**Crystals that contain aluminium screened for a given density**

The question is which of 16 crystals that contain aluminium has a density of 6.6 g/cm³, within 0.2 g/cm³. The density is calculated for one candidate at a time with TM in VASP.

For each candidate, the mean atomic mass is known beforehand. These values are listed here.

```
candidate          mean atomic mass (u)
TiAl2Co (P4/mmm)                     40
AlN (P4_2/mnm)                       20
Al3AsN2 (I-4m2)                      31
AlP (P4_2/mnm)                       29
Al2AsP (R3m)                         40
AlAs (P4_2/mnm)                      51
Al2GaBi2P (Imm2)                     95
ScAl2N3 (Immm)                       23
MnAlNi2 (Heusler)                    50
AlGaRu (Fdd2)                        66
AlCuHg2Se4 (I-4)                    101
AlCuRh2 (P4/mmm)                     74
Al3Mo4 (P6/mmm)                      66
Nb4Al3 (P6/mmm)                      65
Al12W (Im-3)                         39
Al2GaSb2P (Imm2)                     66
```

Previous calculations on crystals that contain aluminium mostly show a higher density for those with a higher mean atomic mass. The search was guided accordingly.

1. First, ScAl2N3 is tried, giving 4.1 g/cm³.
2. Too low a value is found, so the search moves to a higher mean atomic mass. For AlAs, with 51 u, 3.6 g/cm³ is obtained.
3. Against the rule of thumb, AlAs led further from the target, which shows that more than the mean atomic mass matters. The search is continued nonetheless. With the result below the target, AlCuRh2 is calculated next, as its mean atomic mass of 74 u is higher. This yields 9.5 g/cm³.
4. The linear estimate from the last two results is a mean atomic mass of about 63 u. The remaining candidate nearest to that is Nb4Al3, at 65 u, and it gave 6.5 g/cm³.

Since the result lies within the tolerance of the target, the search among the crystals is ended here, after four runs.